Lattice parameter c of Al2Co4Si3Ge (Cm) as a function of pressure

The question is at which pressure the lattice parameter c of Al2Co4Si3Ge (Cm) reaches 6.62 Å, within 0.01 Å. We answer it with PBEsol calculations in VASP. Keep in mind that the calculations are available at 0, 5, 10 and 15 GPa and at no other settings.

At 0 GPa, the result is 6.80 Å. At this point the result is too high. It is known that pressure usually shortens the lattice parameters. Following that, the next run uses 10 GPa, and the value there is 6.67 Å.

Fitting a straight line to the last two runs gives about 13.8 GPa. The nearest available setting, 15 GPa, yields 6.62 Å. This is acceptably close to the target of 6.62 Å, so the search is complete.